Calculations with PW91 in GPAW were used to find at which biaxial strain in its plane the film height of TiSe2 (single layer) came to 3.119 Å, within 0.007 Å. Only the settings -1.2, 0, +1.2 and +2.4 % were open to calculation.

The run at 0 % came first and gave 3.103 Å. The result was too low, and by itself it could not show the direction to take. A run at +1.2 % followed and gave 3.066 Å. Since the value had moved away from the target, -1.2 %, on the other side, was tried next and gave 3.140 Å. The search ended without a matching setting. Between -1.2 % and 0 %, which were adjacent, the results bracketed 3.119 Å without either lying within the tolerance. The nearest value, 3.103 Å, belonged to 0 %. A straight line through both results crossed 3.119 Å near -0.5 %.